For K4AgAuBi2 (C2/m) we are looking for the biaxial strain in the (100) plane that gives a strain normal to the plane of -0.393 %, with a tolerance of 0.080 %. The calculations use r2SCAN in VASP 6.6.1. Keep in mind that runs are possible only at -1, -0.5, +0.5 and +1 %, and at no other setting.

A first run at +1 % gives -0.795 %. Here the physics tells us where to go: a crystal that is stretched in a plane usually gets thinner across it. Our value is too low, so we step to -0.5 % and get 0.429 %. A straight line through the last two runs reaches the target at about +0.51 %. The nearest setting we can use is +0.5 %, and it gives -0.390 %. That is within the tolerance of the target, so the search ends here.

Laid out in order, the runs look like this.

| strain (%) | normal strain (%) |
|---|---|
| 1 | -0.795 |
| -0.5 | 0.429 |
| 0.5 | -0.390 |